**Screening vanadium-doped crystals that contain oxygen for a target change in volume per atom**

The aim is to find which of 11 vanadium-doped crystals that contain oxygen has a change in volume per atom of 1.70 %, to within 0.10 %. The change in volume per atom is calculated for one candidate at a time with r2SCAN+D3(BJ) in the unnamed code. Earlier calculations give the following distance to the site's neighbours for the candidates:

```
candidate  crystal structure                     defect  mean distance to neighbours (Å)
MgO                rock salt  V-doped, cell of 54 atoms                            2.130
CaTa4O11              P6_322  V-doped, cell of 32 atoms                            1.914
Ba2ZrO4               I4/mmm  V-doped, cell of 35 atoms                            1.969
AsPO4                   Pnma  V-doped, cell of 48 atoms                            1.708
ZrSiO4              I4_1/amd  V-doped, cell of 48 atoms                            2.110
LiTaO3                   R3c  V-doped, cell of 70 atoms                            1.915
SiO2                  rutile  V-doped, cell of 48 atoms                            1.877
HfTiO4                 I-4m2  V-doped, cell of 30 atoms                            1.948
NbGaO4                  P2/c  V-doped, cell of 48 atoms                            1.913
CaTiO3                  Pnma  V-doped, cell of 40 atoms                            1.928
GeO2                  rutile  V-doped, cell of 24 atoms                            1.910
```

In earlier results for vanadium-doped crystals that contain oxygen, those with a larger distance to the site's neighbours have mostly had a smaller change in volume per atom. This trend, which holds for vanadium-doped crystals that contain oxygen, is used to guide the choice.

The first candidate is V-doped CaTa4O11, with a change in volume per atom of -1.25 %.

As the result is too low, the search moves to a smaller distance to the site's neighbours, choosing V-doped SiO2 (1.877 Å). This gives 1.55 %.

This is too low, so a crystal with a smaller distance to the site's neighbours is tried next: V-doped AsPO4, whose distance to the site's neighbours is 1.708 Å. It gives 1.71 %.

This is the crystal that matches 1.70 %, so the search finishes here.